The question addressed here is which of 11 crystals of space group R-3m reaches a volume per atom of 27.316 Å³, with a tolerance of 0.700 Å³. It is answered by calculating the volume per atom with PET-MAD-S 1.6+D3(BJ) in UPET, candidate by candidate.

The values of the mean atomic mass, known beforehand for all candidates, are given in the table below.

```
candidate,mean atomic mass (u)
CdPtBr6,98.36
HfNCl,75.98
ZrNCl,46.89
AgHF2,36.72
YAlN2,35.98
ScGaN2,35.67
AgGaS2,60.43
Bi2Se2S,121.59
ZnTe,96.49
Li2BrCl,32.31
La2SeCl2F2,66.53
```

Among crystals of space group R-3m, earlier results indicate that a higher mean atomic mass mostly goes with a larger volume per atom. The choice of candidates follows this trend.

1. CdPtBr6 is taken as the starting candidate, and its volume per atom is found to be 35.466 Å³.
2. With the value too high, La2SeCl2F2 is chosen next for its lower mean atomic mass of 66.53 u. The calculation returns 22.217 Å³.
3. A straight line through the last two results puts the target at a mean atomic mass of about 78.78 u. Among the remaining candidates, HfNCl comes nearest, with 75.98 u, and it gives 16.997 Å³.
4. For HfNCl the value moved in the wrong direction. This indicates that the mean atomic mass does not fully determine the result, and the search goes on. With the value too low, ZnTe is chosen next for its higher mean atomic mass of 96.49 u. The calculation returns 27.383 Å³.

The result is within the tolerance, and the search ends with this crystal.